At which biaxial strain in the (0001) plane does the in-plane stress of BaTiO3 (R3m) reach −7.3 GPa, within 0.7 GPa? We answer this with PBE calculations in VASP. Runs are restricted to -2.4, -1.2, +1.2 and +2.4 %, and no other settings can be requested.

We start at +1.2 % and obtain 3.2 GPa. The value so far is too high. Since more stretching needs more tensile stress, the next setting is −1.2 %, which gives −3.7 GPa. From a linear estimate the target lies at about −2.5 %. Running at the nearest setting, −2.4 %, yields −7.8 GPa. With this result inside the tolerance, the search is complete.